Finding a target transverse speed of sound among crystals that contain oxygen

Which of 12 crystals that contain oxygen has a transverse speed of sound of 2.46 km/s, within 0.05 km/s? I calculated the transverse speed of sound with MACE-MPA-0 in MACE 0.3.16, one candidate at a time. Values of the volume per atom from earlier calculations are available for all candidates. They are listed here.

| candidate | structure | volume per atom (Å³) |
|---|---|---|
| La2FeBiO6 | R-3 | 14.85 |
| CaLa2HfO6 | P2_1/c | 14.68 |
| LiTa2AgO6 | R32 | 11.80 |
| TaIrO4 | Pmn2_1 | 11.65 |
| LiMgOs2O6 | R32 | 10.38 |
| BaCaNb2O6 | P4/mmm | 13.71 |
| TiMn3O6 | R3 | 11.05 |
| CaNiO2 | R-3m | 11.53 |
| Yb4SO3 | Pm-3m | 15.79 |
| AlInCdO4 | Imma | 12.53 |
| Sn2SO3 | R-3m | 17.09 |
| NbAlO4 | Pmma | 13.58 |

I relied on a trend seen in earlier results for crystals that contain oxygen: where the volume per atom is larger, the transverse speed of sound mostly falls.

My first calculation was for CaLa2HfO6. The result is 3.01 km/s. That is too high, so I turned next to a crystal with a larger volume per atom: Yb4SO3, whose volume per atom is 15.79 Å³. It gives 2.15 km/s. The linear estimate from the last two results is a volume per atom of about 15.39 Å³. Among the remaining crystals, La2FeBiO6 with 14.85 Å³ is nearest, and its result is 2.18 km/s. I made three runs in total and did not find the crystal I was looking for. By the rule behind the search and the values obtained, its volume per atom should lie between 14.68 Å³ and 14.85 Å³. None of the candidates left untried falls in that window. The nearest value came from La2FeBiO6, with 2.18 km/s.